Among 11 crystals of space group Amm2, we search for a mean nearest-neighbour distance of 2.757 Å, with a tolerance of 0.040 Å. The mean nearest-neighbour distance is calculated for one candidate after another, with MACE-MPA-0 in MACE. The table below gives the known mean atomic mass of every candidate.

```
candidate   mean atomic mass (u)
ZrHf6SnO16                    64
Hf3TiN2                      102
WPN3                          51
In4Sb3As                     112
In2Cu3Ag                      88
ScV3NiN5                      33
Cu2SeSO8                      31
NaLaTi2S6                     45
AlAgSe2                       73
Zr2GeSnO8                     42
Al2B2PN3                      19
```

The choice was guided by earlier results for crystals of space group Amm2. In that group, those with a higher mean atomic mass mostly have a larger mean nearest-neighbour distance.

1. We start with ScV3NiN5. The result is 1.817 Å.
2. Since the result is too low, we look for a higher mean atomic mass. Hf3TiN2 has 102 u. Its result is 2.173 Å.
3. This is too low. So we pick a crystal with a higher mean atomic mass: In4Sb3As, with 112 u. It gives 2.777 Å.

It meets the target within the tolerance. The search needed three runs to find this crystal.